Finding the biaxial strain in the (0001) plane that gives KLiTa2O6 (R3) the wanted birefringence

This page tracks a search: what biaxial strain in the (0001) plane brings the birefringence of KLiTa2O6 (R3) to -0.014, to within 0.003? The calculations use PBEsol in VASP. We pick the answer from -1.5, -0.75, 0, +0.75 and +1.5 %, because those are the only settings we can run.

Our first run uses +1.5 % and returns -0.065. Our first run sits at an extreme setting, and its value comes out too low. Only settings on one side remain, so we try +0.75 % next, which gives -0.049. The linear estimate from the last two runs points to about -0.89 %, so we run the nearest setting, -0.75 %, and get -0.014. This meets the target of -0.014 within the tolerance, which ends the search after three runs.